It was to be determined at which biaxial strain in the (001) plane the strain normal to the plane of InCuAgAu (Pmm2) comes to -1.81 % within 0.20 %. Calculations were performed with UPET at the PET-MAD-S 1.6 level. No runs can be carried out except at -1.6, -0.8, +0.8 and +1.6 %.

At -0.8 %, a value of 0.79 % was obtained in the first run. So far the result is too high. It is known that a crystal that is stretched in a plane usually gets thinner across it. Accordingly, +1.6 % is chosen as the next setting, and -2.77 % is obtained. A straight line through the last two runs reaches the target at about +0.95 %. The nearest available setting, +0.8 %, was used next and gave -1.70 %. The tolerance is met, and the search is concluded with three runs in total.